PBE calculations in SIESTA 5.4.2 locate the biaxial strain in the (001) plane that gives NaInO (P4/mmm) a mean nearest-neighbour distance of 2.3207 Å, within 0.0008 Å. The available runs cover -1.5, -0.75, 0, +0.75 and +1.5 % and no settings in between.

We start at +0.75 % and obtain 2.3289 Å. The current result is too high, and stretching a crystal usually moves its atoms apart. The search therefore tries 0 % next and obtains 2.3251 Å. From the last two runs, a linear estimate gives about −0.87 %. The closest setting is −0.75 %, and it gives 2.3208 Å. This meets the target: −0.75 % gives 2.3208 Å, after three runs.